The aim is to find the biaxial strain in the (001) plane at which the volume per atom of ScGaInN3 (Imm2) reaches 13.382 Å³, within 0.020 Å³. This is determined with PBEsol calculations in VASP. Runs are available at -2.4, -1.2, 0, +1.2 and +2.4 % and at no intermediate or further settings.

The run at 0 % is the first and gives 13.637 Å³.

It is known that stretching a crystal usually gives it more volume. With the current value too high, this points to -1.2 % as the next setting. The run gave 13.517 Å³.

A linear estimate based on the last two runs gives -2.5 %. This is rounded to the nearest available setting, -2.4 %, which gives 13.383 Å³.

This meets the target within the tolerance. The search stops here, with three runs made in total.